**The biaxial strain in the (001) plane needed for a chosen mean nearest-neighbour distance in LiBe2SiGe (P4/nmm)**

The question is at which biaxial strain in the (001) plane the mean nearest-neighbour distance of LiBe2SiGe (P4/nmm) reaches 2.3730 Å, within 0.0006 Å. We answer it with PBE calculations in GPAW 26.7.0. Any run has to use one of -1.5, -1, -0.5 and 0 %. Settings in between are not available.

The first calculation is at 0 %, and it gives 2.3810 Å.

The value so far is too high. Since stretching a crystal usually moves its atoms apart, the next setting to try is −1 %, and it gives 2.3726 Å. That lands within the tolerance around the target 2.3730 Å, and we stop.